Screening crystals of the Cu3Au type by minimum optical phonon frequency

Looking among 11 crystals of the Cu3Au type for a minimum optical phonon frequency of 140.9 cm⁻¹ within 4.0 cm⁻¹. Minimum optical phonon frequency is calculated for one candidate at a time, with LDA in GPAW.

Mean nearest-neighbour distance for each candidate, from earlier calculations:

| candidate | mean nearest-neighbour distance (Å) |
|---|---|
| Ag3Bi | 2.99 |
| BaIn3 | 3.42 |
| TiPd3 | 2.71 |
| ZrGa3 | 2.85 |
| VZn3 | 2.62 |
| LaIn3 | 3.28 |
| MgIn3 | 3.18 |
| Pd3Pt | 2.72 |
| ScPd3 | 2.76 |
| LaSn3 | 3.31 |
| LuPd3 | 2.81 |

The choice is guided by earlier results for crystals of the Cu3Au type: where the mean nearest-neighbour distance is larger, the minimum optical phonon frequency is mostly lower.

1. The first candidate, LaSn3, gives 59.1 cm⁻¹.
2. The result is too low, so ScPd3 follows, its mean nearest-neighbour distance smaller at 2.76 Å. Result 143.7 cm⁻¹.

That meets the target. The search ends with this crystal after two runs.